This page records a search for the biaxial strain in the (0001) plane that gives Zn2SeS (P3m1) an elastic constant C11 of 119.03 GPa, within 0.60 GPa. All runs were made with PBEsol in Quantum ESPRESSO. No settings other than -0.8, 0, +0.8 and +1.6 % are accessible for the runs.

A first run at 0 % gives 114.75 GPa. The value is too low. Since the direction is not yet known, +0.8 % is tried next, and 110.52 GPa is obtained. The linear estimate from the last two runs is about −0.81 %. At −0.8 %, the closest setting available, 118.73 GPa is obtained. This result is accepted, as it falls within the tolerance of the target. The search required three runs.